Our question concerns Cd2TeSe (P3m1): which share of Cd replaced by Zn yields a lattice parameter a of 4.2833 Å within 0.0200 Å? We proceed by running PBEsol calculations in the unnamed code. Since calculations could be done at 0, 33.3, 50, 83.3 and 100 % only, the question must be answered among these values.

We begin at 100 % and obtain 4.1315 Å. 50 % comes next, because the first run sat at an extreme of the range and fell short. It gives 4.2810 Å. We have thus reached 4.2833 Å within the tolerance, and the search finishes here.